Which of 11 crystals of space group C2/m reaches a formation energy of -2.817 eV/atom, within 0.100 eV/atom? Candidates are calculated one after another with revTPSS in VASP 6.6.1. Earlier calculations give the volume per atom for each candidate:

\begin{tabular}{lr}
\hline
candidate & volume per atom (Å³) \\
\hline
Ti2SiGe & 14.847 \\
Si3GeO8 & 8.338 \\
Pb4TeSeS2 & 28.740 \\
TiSi3O8 & 8.564 \\
InSn & 25.846 \\
Si3CO8 & 7.719 \\
BaBiO3 & 16.695 \\
ZrSi3O8 & 9.049 \\
Si3SnO8 & 8.907 \\
SrCaMg4Sb4 & 29.396 \\
GeSn & 22.470 \\
\hline
\end{tabular}

Earlier results for crystals of space group C2/m mostly pair a larger volume per atom with a higher formation energy. The next candidate is chosen on that basis. The first candidate is Pb4TeSeS2, with a formation energy of -0.510 eV/atom. To bring the value down, ZrSi3O8 (volume per atom 9.049 Å³, so smaller) is tried: -2.768 eV/atom. With this result inside the tolerance, this crystal is the answer. The search ends.